# Search for the biaxial strain in the (001) plane that gives Ru2TeC (Pmn2_1) a target volume per atom

The question is at which biaxial strain in the (001) plane the volume per atom of Ru2TeC (Pmn2_1) reaches 15.210 Å³, within 0.010 Å³. Calculations with PET-OMAD-S in UPET answer it. Calculations can be performed at -1.6, -0.8, 0, +0.8 and +1.6 % and at no other setting.

The first run is made at 0 %. It gives 15.165 Å³. The last result was too low. It follows from physics that stretching a crystal usually gives it more volume. The search accordingly proceeds to +1.6 %. The run gives 15.322 Å³. A linear estimate from the last two runs gives about +0.46 %. The closest setting available is +0.8 %. The run there gives 15.239 Å³. The settings 0 % and +0.8 % are neighbours in the range. The target of 15.210 Å³ lies between their results. Neither result is within the tolerance. The closer one is +0.8 %, with 15.239 Å³. A straight line between the two results reaches the target at about +0.49 %.